Using HSE06@PBE in GPAW, we look for a crystal with a minimum direct gap of 2.8 eV, within 0.2 eV, among 17 crystals that contain rubidium. The candidates are calculated one by one. All calculations start from structures relaxed beforehand with PBEsol.

The table below lists the mean atomic mass of each candidate, which is already known.

| candidate | structure | mean atomic mass (u) |
|---|---|---|
| RbAlO2 | Fd-3m | 36 |
| Rb2SnF6 | P-3m1 | 45 |
| RbLaSn2O6 | P4/mmm | 56 |
| RbHSO4 | P2_1/c | 26 |
| RbH | rock salt | 43 |
| RbAuCl4 | P2_1/c | 71 |
| Rb2HgO2 | I4/mmm | 81 |
| Rb2PdC2 | P-3m1 | 60 |
| RbAu3Se2 | P-3m1 | 139 |
| Rb2AgSb | Cmcm | 100 |
| RbInH8N4 | P4/n | 19 |
| Rb2PdBr4 | P4/mmm | 85 |
| RbBe2BO3F2 | R32 | 22 |
| RbI | CsCl type | 106 |
| RbLaTa2O7 | P4/mmm | 63 |
| Cs3RbF4 | Im-3m | 70 |
| RbO | Immm | 51 |

Earlier results tell us something useful here: among crystals that contain rubidium, the minimum direct gap is mostly smaller when the mean atomic mass is higher. The choice of candidates follows this trend.

Starting with RbLaTa2O7, we get a minimum direct gap of 4.3 eV. The value is too high, so we choose Rb2PdBr4, which has a higher mean atomic mass of 85 u. The calculation gives 2.7 eV. That is close enough to the target of 2.8 eV, so the search ends with this crystal after two runs.